Finding the pressure that gives Li2NbOsS6 (R-3) its target density

This search fixes the pressure for which Li2NbOsS6 (R-3) reaches a density of 5.241 g/cm³, give or take 0.020 g/cm³. Calculations: PBEsol, VASP 6.6.1. We can run the calculations only at 0, 2, 4, 6 and 8 GPa.

At 0 GPa the calculation returns 4.755 g/cm³.
We know that pressure raises the density. With the value too low, the next setting is 4 GPa, and it returns 5.020 g/cm³.
A straight line through the last two runs reaches the target at about 7.3 GPa. The nearest available setting is 8 GPa, and it gives 5.248 g/cm³.
This is within the tolerance, so the search stops here.